## Matching a required longitudinal speed of sound within crystals of three elements

Among 10 crystals of three elements, a longitudinal speed of sound of 7.0 km/s, within 0.2 km/s, is sought. Each candidate is calculated in turn with PBEsol in the unnamed code.

For each candidate, the volume per atom from earlier calculations is:

```
candidate  structure  volume per atom (Å³)
AgSi2P3           Cm                 19.10
Ba2Nb2O7        C2/m                 19.99
AlWN2          P-3m1                  9.16
HfTi3N2         Amm2                 12.80
K2SeS2        Cmc2_1                 26.53
TiAl2Ru3      P4/mmm                 13.51
GaInSb2         P3m1                 31.55
Hg4TeS3        P-43m                 27.51
In2AuSb3        Imm2                 32.48
SiSn6O8        F-43m                 18.16
```

For crystals of three elements, earlier results link a larger volume per atom to a lower longitudinal speed of sound in most cases. The choice follows this rule.

The first candidate is In2AuSb3, with a longitudinal speed of sound of 2.9 km/s. The value falls short of the target, so the next candidate has a smaller volume per atom. TiAl2Ru3, at 13.51 Å³, gives 6.7 km/s. Following a linear estimate, the target should lie at a volume per atom of about 12.01 Å³. No remaining crystal is closer to this than HfTi3N2, at 12.80 Å³. Its result is 7.0 km/s. That is close enough to the target, and this crystal is the one looked for.